At what share of Cd replaced by Ti does CdSe (wurtzite) reach a lattice parameter a of 4.290 Å, within 0.001 Å? To find out, I run calculations with PBEsol in the unnamed plane-wave code. The setup allows runs at 0, 5.56, 12.5 and 25 %, with no settings in between or beyond these.

I start at 5.56 %, which gives 4.298 Å. The result lies above the target, and the direction is not yet known. A run at 25 % gives 4.272 Å. The straight line through the two latest points crosses the target at roughly 11.5 %. At 12.5 %, the nearest setting, the value is 4.290 Å. This lies within the tolerance of the target, so the search ends here.